This entry documents a search for the biaxial strain in the (0001) plane at which SiC (R3m) attains a density of 3.22 g/cm³ (tolerance 0.01 g/cm³), using PBE in VASP 6.6.1. Calculations are available only at the following settings: -0.8, 0, +0.8 and +1.6 %.

Starting at 0 %, the value obtained is 3.17 g/cm³. As stretching a crystal usually lowers its density, and the value obtained so far was too low, the search continued with -0.8 %. The result was 3.22 g/cm³. This value lies within the tolerance of the target, and the search stops after two runs.